The task: find the strain along [1-100] under uniaxial stress that gives Mo4Te7Se (P3m1) a volume per atom of 25.03 Å³, within 0.01 Å³. We calculate with rev-vdW-DF2 in Quantum ESPRESSO 7.5. Only a fixed set of settings is available: -1, -0.5, 0, +0.5 and +1 %.

Run one uses -0.5 % and yields 24.89 Å³. Physics points the way here: stretching a crystal usually gives it more volume. With the value too low, we pick 0 %. The result is 24.97 Å³. A straight line through the last two runs reaches the target at about +0.38 %. The nearest available setting is +0.5 %. It gives 25.04 Å³. That is close enough to 25.03 Å³, and we stop here after three runs.